The question: at which biaxial strain in the (010) plane does the band gap of SeBr (Aea2) reach 0.961 eV, within 0.007 eV? Calculations with rSCAN in GPAW answer it. The atomic positions and cells had already been relaxed with rev-vdW-DF2. Only the settings -0.8, 0, +0.8 and +1.6 % are open to us.

The starting point is 0 %. There the value is 0.975 eV. Too high so far. We cannot yet tell which way to move. The second run, at −0.8 %, yields 0.939 eV. Consider the neighbours −0.8 % and 0 %. One result lies below 0.961 eV, the other above. Both lie outside the tolerance. The closer of the two is 0 %, at 0.975 eV. Drawing a straight line between them gives about −0.31 % for the target.